For ZnTe (zinc blende), what shear strain between [001] and [110] gives a mean nearest-neighbour distance of 2.6030 Å within 0.0010 Å? Calculations with PBEsol, done in the unnamed plane-wave code, will tell us. The calculations can only be run at the following settings: 0, +2.25, +4.5 and +6.75 %.

Our first calculation is at 0 %. The result is 2.6267 Å. With the starting setting at one extreme and its result too high, the remaining options all lay in one direction. Following that direction, +4.5 % was run next and gave 2.6100 Å. A linear estimate from the last two runs puts the target at roughly +6.4 %. The nearest setting available is +6.75 %, and the run there yields 2.6025 Å. That is close enough to the target of 2.6030 Å, and no further runs were needed. In total the search took three runs.